The aim is to find the strain along [010] under uniaxial stress at which SnSeS (C2/m) has a uniaxial stress of 0.9 GPa, within 0.2 GPa. Method: LDA in SIESTA 5.4.2. Calculations can be done at -2, -1, +1 and +2 % and at no other setting.

The first run, at -2 %, gives -2.1 GPa. -1 % comes next, because more stretching needs more tensile stress and the value so far is too low. It gives -1.0 GPa.

The last two results, joined by a straight line, hit the target at about +0.7 %. A run at +1 %, the nearest setting, gives 1.0 GPa. That result is close enough to 0.9 GPa. The search stops after three runs.